The pressure is sought at which the lattice parameter a of NdNi3C (Pm-3m) comes to 3.954 Å, to within 0.002 Å. Runs use PBEsol with VASP 6.6.1. The answer is limited to the computed settings, which are 0, 1.5, 3, 4.5 and 6 GPa.

First run: 0 GPa, giving 3.965 Å. So far the value is too high. It is known that pressure usually shortens the lattice parameters. Accordingly 1.5 GPa is tried next and yields 3.953 Å. This value is close enough to 3.954 Å, so no further runs are needed. Total: two runs. Interpolation between the runs puts the exact value of 3.954 Å at about 1.37 GPa.